**A screen of crystals of three elements by minimum direct gap**

The aim is to find, among 12 crystals of three elements, a crystal whose minimum direct gap is 1.652 eV to within 0.100 eV. Candidates were calculated one after another using r2SCAN+rVV10 in the unnamed code. The mean nearest-neighbour distance of each candidate is known from earlier calculations and is listed in the table below.

| candidate | structure | mean nearest-neighbour distance (Å) |
|---|---|---|
| MgCd4Te5 | R3m | 2.81 |
| Sc4AlN5 | C2/m | 2.17 |
| AlB3N4 | C2/m | 1.50 |
| Bi2Te2Se | R-3m | 3.05 |
| Y2Si2O7 | C2/m | 1.74 |
| YSc4N5 | Immm | 2.25 |
| In4Se3S3 | P2/m | 2.62 |
| InBO3 | R-3c | 1.53 |
| AlB2N3 | Fmm2 | 1.51 |
| Ca2PtO4 | Pbam | 2.12 |
| H8C16O3 | P2_12_12_1 | 1.20 |
| AlGa5N6 | R3 | 1.92 |

In earlier results for crystals of three elements, crystals with a larger mean nearest-neighbour distance have mostly shown a smaller minimum direct gap. This observation is used to choose among the candidates. The value obtained for YSc4N5, the starting candidate, is 0.865 eV. The value lies below the target. AlGa5N6, whose mean nearest-neighbour distance is smaller at 1.92 Å, is therefore calculated next and gives 2.751 eV. The last two results define a straight line. It reaches the target at a mean nearest-neighbour distance of about 2.11 Å. Among those left, Ca2PtO4 is closest, at 2.12 Å, and gives 1.764 eV. Linear estimate from the last two results: a mean nearest-neighbour distance of about 2.14 Å. The closest remaining candidate is Sc4AlN5, at 2.17 Å. It gives 1.695 eV. Since the value is within the tolerance, this crystal is identified as the one sought, and no further candidates need to be examined.